For SnF2 (P4_12_12), the question was at which thickness of a film with (001) faces its minimum direct gap would equal 5.00 eV, within 0.03 eV. It was answered with PBE0@PBE calculations run in GPAW. Before these calculations, all structures were relaxed with PBE. Runs were possible only at 6.4, 10.7, 15 and 19.3 Å.

A first run was made at 15 Å, giving 5.19 eV. Since the result was too high and a single run did not show the direction, 6.4 Å was tried next. The value there was 5.00 eV. The result matched the target of 5.00 eV within the tolerance, and no further runs were made.